**Lattice parameter a of GaN (zinc blende) as a function of share of Ga replaced by Al**

For GaN (zinc blende), which share of Ga replaced by Al gives a lattice parameter a of 4.47 Å? Within 0.01 Å is close enough. Calculations with PBE in VASP will tell. Bear in mind that the runs are limited to 0, 25, 50, 75 and 100 %.

At 100 %, the starting point, the value is 4.40 Å.

The first setting was the outermost one available. Its value was too low. So the remaining choices all lie on one side. We try 50 % next and obtain 4.47 Å.

This is within the tolerance, so the search ends.